**Screening crystals that contain cadmium for a wanted formation energy**

Target: a formation energy of -0.84 eV/atom, within 0.06 eV/atom, for one of 11 crystals that contain cadmium. Calculations are done one at a time with SevenNet-l3i5+D3(BJ) in SevenNet.

From previous calculations, the mean nearest-neighbour distance of each candidate is listed below.

| candidate | structure | mean nearest-neighbour distance (Å) |
|---|---|---|
| Mg3Cd3Se2S4 | Cm | 2.634 |
| CdF2 | P-3m1 | 2.308 |
| Mg3Cd3Se5S | P3m1 | 2.566 |
| CdI2 | R3m | 3.003 |
| Mg3CdF8 | Pmmm | 2.019 |
| SrCd3O4 | R-3m | 2.404 |
| Mg4CdO5 | Immm | 2.102 |
| LiCd5O3F5 | R3m | 2.155 |
| Cd4SiSnO8 | P2/m | 2.049 |
| Mg3ZnCd2Se3S3 | P31m | 2.451 |
| Cd2Br3Cl | Fmm2 | 2.573 |

Among crystals that contain cadmium, a larger mean nearest-neighbour distance mostly goes with a higher formation energy, according to earlier results. The choice follows this.

Beginning with CdF2 gives -2.19 eV/atom. To bring the value up, CdI2 is chosen (mean nearest-neighbour distance 3.003 Å, larger). Result: -0.86 eV/atom. This crystal fits the target, and the search ends after two runs.